# The biaxial strain in the (001) plane at which Ge (diamond) reaches a target mean nearest-neighbour distance

We ask at which biaxial strain in the (001) plane the mean nearest-neighbour distance of Ge (diamond) reaches 2.5098 Å, within 0.0020 Å. We answer this with PW91 calculations in GPAW. Calculations are available only at -1.5, -0.75, 0, +0.75 and +1.5 %.

The first run, at 0 %, gives 2.4947 Å. The result to date is too low. The next step follows from the fact that stretching a crystal usually moves its atoms apart. Setting +1.5 % gives 2.5106 Å. The search is complete after two runs, as this result lies within the tolerance. Between the runs, interpolation gives about +1.425 % for exactly 2.5098 Å.